# NbRu (P4/mmm): adjusting strain along [110] under uniaxial stress to reach a set volume per atom

We looked for the strain along [110] under uniaxial stress at which NbRu (P4/mmm) has a volume per atom of 15.907 Å³, to within 0.007 Å³, using PBE in CP2K. Only the settings -2.4, -1.2, 0, +1.2 and +2.4 % were available for the runs.

At 0 %, the first calculation gave 15.967 Å³. Because stretching a crystal usually gives it more volume and the last result was too high, the next setting followed directly: -2.4 %. Its run gave 15.893 Å³. The target was bracketed by -2.4 % and 0 %. We ran -1.2 % next, between the two, and obtained 15.927 Å³. The search ended without a match. The target of 15.907 Å³ lay between the results for -2.4 % and -1.2 %, which are adjacent settings, yet both missed the tolerance. -2.4 % came closest at 15.893 Å³. Linear interpolation put the target at about -1.9 %.

The following table lists the runs in the order in which they were done.

```
strain (%)  volume per atom (Å³)
0                         15.967
-2.4                      15.893
-1.2                      15.927
```